**Which of the gallium-doped crystals has the wanted maximum gap near the Fermi level**

Which of 10 gallium-doped crystals has a maximum gap near the Fermi level of 5.10 eV, within 0.20 eV? The maximum gap near the Fermi level is calculated for one candidate at a time with GFN1-xTB in tblite 0.8.0. The candidates and their distances to the site's neighbours, as found in earlier calculations, are these:

<table>
<tr><th>candidate</th><th>crystal structure</th><th>defect</th><th>mean distance to neighbours (Å)</th></tr>
<tr><td>Si5GeN8</td><td>R-3m</td><td>Ga-doped, cell of 28 atoms</td><td>2.0620</td></tr>
<tr><td>Mo2SeS3</td><td>R3m</td><td>Ga-doped, cell of 24 atoms</td><td>2.4922</td></tr>
<tr><td>BN</td><td>wurtzite</td><td>Ga-doped, cell of 72 atoms</td><td>1.8002</td></tr>
<tr><td>SiN2</td><td>Pa-3</td><td>Ga-doped, cell of 24 atoms</td><td>2.0561</td></tr>
<tr><td>Si2GeC3</td><td>P3m1</td><td>Ga-doped, cell of 24 atoms</td><td>2.1049</td></tr>
<tr><td>SiGe</td><td>P3m1</td><td>Ga-doped, cell of 32 atoms</td><td>2.5238</td></tr>
<tr><td>BP</td><td>wurtzite</td><td>Ga-doped, cell of 36 atoms</td><td>2.2554</td></tr>
<tr><td>GeSiC2</td><td>R3m</td><td>Ga-doped, cell of 28 atoms</td><td>2.1189</td></tr>
<tr><td>GeC</td><td>P3m1</td><td>Ga-doped, cell of 30 atoms</td><td>2.0737</td></tr>
<tr><td>Si5PbC6</td><td>P3m1</td><td>Ga-doped, cell of 36 atoms</td><td>2.1310</td></tr>
</table>

Earlier results for gallium-doped crystals show that those with a larger distance to the site's neighbours mostly have a smaller maximum gap near the Fermi level. This guides the choice among the candidates.

We begin with Ga-doped Mo2SeS3. Its maximum gap near the Fermi level comes out as 0.55 eV. Too low. The next candidate should have a smaller distance to the site's neighbours, so we take Ga-doped GeSiC2 (2.1189 Å). Its result is 0.71 eV. The result is below the target. We turn to Ga-doped BN, whose distance to the site's neighbours is smaller at 1.8002 Å, and obtain 8.90 eV. Since the value exceeds the target, Ga-doped Si2GeC3 follows, with a larger distance to the site's neighbours of 2.1049 Å. It yields 1.23 eV. To raise the result, we choose Ga-doped SiN2, whose distance to the site's neighbours of 2.0561 Å is smaller. The calculation gives 5.18 eV. With a value this close to the target of 5.10 eV, this crystal is the answer, found after five runs.